Among 14 crystals of three elements, one with an isotopically pure lattice thermal conductivity at 300 K of 20.67 W/(m K), within 1.00 W/(m K), is sought. Each candidate gets a separate PBEsol calculation in GPAW.

The transverse speed of sound of every candidate is known from earlier calculations:

| candidate | transverse speed of sound (km/s) |
|---|---|
| LuBO3 (R-3c) | 3.1 |
| Al2InAs3 (Imm2) | 2.8 |
| Ca3PCl3 (Pm-3m) | 3.5 |
| CsCdP (P4/nmm) | 1.8 |
| LiZnP (half-Heusler) | 3.8 |
| Zn2TeS (P3m1) | 2.3 |
| LiIrS2 (P-3m1) | 2.5 |
| AlGa3Sb4 (P-43m) | 2.4 |
| LiMgSb (P6_3mc) | 2.2 |
| ZnBeS2 (P-4m2) | 3.7 |
| LiScS2 (R-3m) | 3.8 |
| KCdP (P4/nmm) | 2.2 |
| CsKS (P4/nmm) | 1.5 |
| TiSnC2 (P-4m2) | 3.1 |

For crystals of three elements, earlier results show transverse speed of sound and isotopically pure lattice thermal conductivity at 300 K mostly rising together. A higher transverse speed of sound therefore points to a higher isotopically pure lattice thermal conductivity at 300 K. First calculated is Zn2TeS: 10.31 W/(m K). Since the result lies below the target, Al2InAs3 comes next, with a higher transverse speed of sound of 2.8 km/s. Its value is 20.19 W/(m K). The search ends here. This crystal meets the target of 20.67 W/(m K).